The task in this entry is to find, among 9 crystals that contain tellurium, one whose maximum zone-centre phonon frequency without LO shift is 302.5 cm⁻¹ within 9.0 cm⁻¹. Each candidate is calculated separately with PET-OMAD-S+D3(BJ) in UPET 0.3.1.

I list the candidates with their mean atomic mass, which is known in advance.

```
candidate    structure  mean atomic mass (u)
BiSbTe2S           R3m                123.60
Mo4Te3Se2S3         Pm                 85.06
BiSbTe2Se          R3m                132.98
CdCu2SiTe4       I-42m                 97.25
Al4TeSe2S         P3m1                 53.19
WMoTe2S2         P-6m2                 99.85
Cd3TeSe2        Cmc2_1                103.80
As2Te2Se          R-3m                 96.80
Zn5TeS4            R3m                 58.27
```

For crystals that contain tellurium, earlier results show that a lower maximum zone-centre phonon frequency without LO shift mostly comes with a higher mean atomic mass. This guides my choice among the candidates.

I start with Mo4Te3Se2S3 and obtain 405.4 cm⁻¹. Since the result lies above the target, I choose a candidate with a higher mean atomic mass. It is Cd3TeSe2 (103.80 u), and the result is 200.5 cm⁻¹. A straight line through the last two results puts the target at a mean atomic mass of about 94.47 u. Of the candidates left, As2Te2Se comes nearest with 96.80 u, and it gives 213.0 cm⁻¹. The search ends without a match. From the results so far and the rule that guided the search, the wanted crystal should have a mean atomic mass between 85.06 u and 96.80 u, but none of the untried candidates falls in that range. The closest result was that of As2Te2Se, at 213.0 cm⁻¹.